Screening crystals that contain magnesium for a target effective hole mass

The target was an effective hole mass of 0.20 mₑ, within 0.01 mₑ. The candidates were 9 crystals that contain magnesium. I calculated one at a time, with GLLB-SC in GPAW 26.7.0. The structures were relaxed with LDA before these calculations.

From earlier calculations, the candidates have the following minimum direct gaps.

```
candidate         minimum direct gap (eV)
Mg3Cd4HgS8 (Pm)                     2.793
MgZnSe2 (R3m)                       3.097
MgHgS2 (R3m)                        1.907
MgZnSe2 (P3m1)                      3.078
MgPbSe2 (P3m1)                      2.502
MgPbTeSe (P3m1)                     2.214
Mg3Cd4HgTe8 (Pm)                    1.782
MgCd2HgTe4 (Pm)                     1.295
Sr3MgPtO6 (R-3c)                    4.426
```

The choice follows a trend seen for crystals that contain magnesium: where the minimum direct gap is larger, the effective hole mass is mostly larger too. The first candidate was Mg3Cd4HgTe8. Its effective hole mass came out at 0.30 mₑ. Too high. Next was MgCd2HgTe4, with a smaller minimum direct gap of 1.295 eV. The result was 0.20 mₑ. That matches 0.20 mₑ within the tolerance. This is the one. It took two runs.